Biaxial strain in the (10-10) plane and the density of Si7Ge3Sn4 (R3m)

The target was a density of 4.304 g/cm³, within 0.007 g/cm³, for Si7Ge3Sn4 (R3m), to be reached by choosing the biaxial strain in the (10-10) plane. The calculations were done with PET-OMAD-S in UPET 0.3.1. The calculations could be set up only at the following settings: 0, +1, +2 and +3 %.

The starting point was 0 %, where the value came out as 4.355 g/cm³. The value so far was too high. Since stretching a crystal usually lowers its density, the next run used +2 %, which gave 4.256 g/cm³. A linear estimate from the last two runs put the target at about +1.0 %, so the next run was at +1 %, the closest setting available. It gave 4.305 g/cm³. This met the target within the tolerance. In all, three runs were made.